### CdS (wurtzite): the pressure needed for a wanted minimum direct gap

Question: what pressure gives CdS (wurtzite) a minimum direct gap of 1.67 eV, within 0.01 eV? The runs below use r2SCAN as implemented in Quantum ESPRESSO 7.5. I used structures that had already been relaxed with PBEsol. The settings I can compute are limited to 0, 1.5, 3, 4.5 and 6 GPa.

My first run is at 0 GPa. It gives 1.52 eV. My first run used the setting at one end of the range, and its result came out too low. That leaves only settings on one side, so I ran 1.5 GPa next, which gives 1.58 eV.

Right direction, but too short a step. I continue to 3 GPa and get 1.63 eV. Fitting a straight line to the last two runs, I expect the target near 4.2 GPa. The run at 4.5 GPa, the nearest option, gives 1.67 eV. This meets the target within the tolerance, which ends the search after four runs.